### Search over biaxial strain in the (0001) plane for a set band gap in HfTiS4 (P-3m1)

HSE06 calculations in VASP 6.6.1 are used to find the biaxial strain in the (0001) plane that gives HfTiS4 (P-3m1) a band gap of 0.923 eV. A result within 0.030 eV counts as a match. Before these calculations, each structure had been relaxed with r2SCAN+D3(BJ). Runs are available only at -2, -1, 0, +1 and +2 %.

The search starts at 0 %. The result there is 1.079 eV. The result is too high. With only one point, the direction is unknown. A second run at -2 % gives 0.860 eV. A straight line through the last two runs reaches the target at about -1.4 %. The nearest available setting is -1 %. It gives 1.001 eV. -2 % and -1 % are neighbouring settings. The target of 0.923 eV lies between their results. Neither result is within the tolerance. The closer one is -2 %, with 0.860 eV. A straight line between the two results reaches 0.923 eV at about -1.6 %.